At which pressure does Ge2TeS (P4/mmm) have a density of 5.57 g/cm³, to within 0.03 g/cm³? Calculations with SevenNet-l3i5 in SevenNet 0.13.0 are used to answer this. The available settings are 0, 1.5, 3 and 6 GPa, and runs at settings in between are not possible.

The first run, at 0 GPa, gives 5.28 g/cm³. Our value at this stage is too low, and pressure raises the density. The next setting is therefore 3 GPa, with a result of 5.56 g/cm³. With this result inside the tolerance, no further runs are needed.